# Crystals of four elements with a given minimum optical phonon frequency

Which of 11 crystals of four elements has a minimum optical phonon frequency of 64.7 cm⁻¹, within 3.0 cm⁻¹? The minimum optical phonon frequency is calculated for one candidate at a time with PBEsol in the unnamed plane-wave code.

For each candidate, the bulk modulus from earlier calculations is as follows.

```
candidate,structure,bulk modulus (GPa)
RbY2CuS4,Cmcm,58.94
NbAlCuAg,P4mm,150.25
TiNbCN,P4mm,304.87
In4SbAs2P,R3m,53.45
HfNiRuSi2,I-4m2,203.07
GaIn2As2P,I-4m2,62.68
HfSi4GeN8,Pm,199.14
AlGa4InAs6,Cm,67.08
Hf2SiSnO8,Immm,221.03
AgAuPdSn2,P3m1,103.05
GaAuPdSb,P3m1,112.41
```

For crystals of four elements, earlier results indicate that the minimum optical phonon frequency mostly rises with the bulk modulus: a higher bulk modulus usually means a higher minimum optical phonon frequency. This informs the selection.

The first candidate, AlGa4InAs6, gives a minimum optical phonon frequency of 54.2 cm⁻¹. To raise the result, AgAuPdSn2, with a higher bulk modulus of 103.05 GPa, is calculated next: 46.2 cm⁻¹. The value for AgAuPdSn2 runs against the expected trend, and bulk modulus alone does not determine the outcome. Since the value is too low, NbAlCuAg follows, with its higher bulk modulus of 150.25 GPa. The result is 123.6 cm⁻¹. A straight line through the last two results puts the target at a bulk modulus of about 114.33 GPa. Of those left, GaAuPdSb comes nearest (112.41 GPa) and gives 66.7 cm⁻¹. This crystal meets the criterion, and the search concludes after four runs.